SrO (rock salt): share of O replaced by S needed for a chosen longitudinal speed of sound

The question is at which share of O replaced by S the longitudinal speed of sound of SrO (rock salt) comes to 5.542 km/s, within 0.030 km/s. It is settled by PBEsol calculations run in Quantum ESPRESSO. Possible settings: 0, 25, 50, 75 and 100 % only.

A first calculation at 50 % yields 5.388 km/s. The result lies below the target, so a second run at 75 % is needed to find the direction. It gives 5.262 km/s. The last two runs give a linear estimate of about 19 %. Nearest available: 25 %, with 5.559 km/s. Close enough to 5.542 km/s, and the search stops here.